I want to find the biaxial strain in the (100) plane at which the mean nearest-neighbour distance of ScAl3O6 (Cm) reaches 1.8019 Å, within 0.0010 Å, using rigid-ion Morse calculations in LAMMPS. The settings open to me are -0.5, 0, +0.5 and +1 %, and nothing else.

At 0 % the result is 1.7941 Å.

That is too low, and one run does not tell me which way to go, so I made a second run at -0.5 %. It gives 1.8018 Å.

That matches 1.8019 Å within tolerance. Done.